## How the biaxial strain in the (010) plane sets the strain normal to the plane of KLaPdO3 (C2/m)

Our aim is a strain normal to the plane of -0.609 % for KLaPdO3 (C2/m), within 0.060 %, by choosing the biaxial strain in the (010) plane. We find the right setting through PBE calculations done with VASP 6.6.1. For this question, results are available only for -1.6, -0.8, +0.8 and +1.6 %.

A first run at +0.8 % gives a value of -0.312 %. The result is too high. Physics helps with the next choice here: a crystal that is stretched in a plane usually gets thinner across it. Following this, we move to +1.6 %, which gives -0.606 %. The result is within the tolerance of the target value, so no further runs are needed. In total the search took two runs.